## Screening crystals of space group R-3m by effective electron mass

This part records a search among 11 crystals of space group R-3m for an effective electron mass of 0.23 mₑ, within 0.03 mₑ. Each candidate was calculated on its own with r2SCAN in VASP.

Here are the candidates with their band gap, as found in earlier calculations:

\begin{tabular}{lr}
\hline
candidate & band gap (eV) \\
\hline
La4Hf3TiO14 & 3.8 \\
Y2ScGaN4 & 1.0 \\
ZnGeN2 & 1.3 \\
ZnSiN2 & 2.9 \\
Ca3MgC4N8 & 4.0 \\
InTlS2 & 1.0 \\
Li4MgP2 & 1.2 \\
RbN3 & 4.5 \\
Cs2CdSe2O6 & 4.3 \\
Cs2LiInCl6 & 4.0 \\
ZnCN2 & 2.5 \\
\hline
\end{tabular}

The choice of candidates follows earlier results for crystals of space group R-3m: there, those whose band gap is larger mostly have an effective electron mass that is larger as well. For the first candidate, ZnCN2, I obtained 0.67 mₑ. To bring the value down, I turned to a crystal with a smaller band gap. That was Li4MgP2, at 1.2 eV, which gave 0.23 mₑ. Since this result is within the tolerance, I stopped here. This is the crystal the search was for.